## A target mean nearest-neighbour distance among crystals that contain phosphorus

The question: which of 12 crystals that contain phosphorus has a mean nearest-neighbour distance of 2.37 Å, within 0.02 Å? The mean nearest-neighbour distance is calculated with WC in ABINIT 10.8.3, one candidate at a time.

The mean atomic mass is available for all candidates:

| candidate | mean atomic mass (u) |
|---|---|
| AlSbP2 (P3m1) | 53 |
| TaNbP2 (Imm2) | 84 |
| TaP (WC type) | 106 |
| NbP (I4_1md) | 62 |
| AlB3P4 (P-43m) | 23 |
| NbP (WC type) | 62 |
| TaP (rock salt) | 106 |
| B6P (R-3m) | 14 |
| AlInP2 (P3m1) | 51 |
| NbP (rock salt) | 62 |
| MgBe2P2 (P-3m1) | 21 |
| AlP (zinc blende) | 29 |

For crystals that contain phosphorus, mean atomic mass and mean nearest-neighbour distance tend to rise together. A higher mean atomic mass mostly means a larger mean nearest-neighbour distance. This trend steers the search. We calculate TaP (WC type) first. Its mean nearest-neighbour distance is 2.52 Å. We are above the target. We pick a crystal with a lower mean atomic mass. That is TaNbP2, with 84 u, and it gives 2.52 Å. Above the target, so we move to a lower mean atomic mass. NbP (I4_1md) (62 u) yields 2.52 Å. The last result is too high. So the next candidate has a lower mean atomic mass: AlInP2, at 51 u. It gives 2.41 Å. The result is too high. AlP has a lower mean atomic mass, namely 29 u. It comes out at 2.37 Å. That crystal meets the target of 2.37 Å. The search ends after five runs.